Finding the biaxial strain in the (100) plane that gives Co2CuRu (Cm) a set maximum atomic spin moment

At which biaxial strain in the (100) plane does the maximum atomic spin moment of Co2CuRu (Cm) come to 1.54 μB? We accept results within 0.01 μB. The calculations use PBE in VASP 6.6.1. The runs are limited to -3, -1.5, 0, +1.5 and +3 %.

We begin with a run at 0 %. It gives 1.61 μB.

This is above the target. We cannot yet tell which way to move. A second run at +3 % gives 1.68 μB.

Fitting a straight line to the last two runs, we expect the target at about −3.0 %. We run at −3 %, as close as we can get. The result is 1.54 μB.

This is within the tolerance, and the search is finished.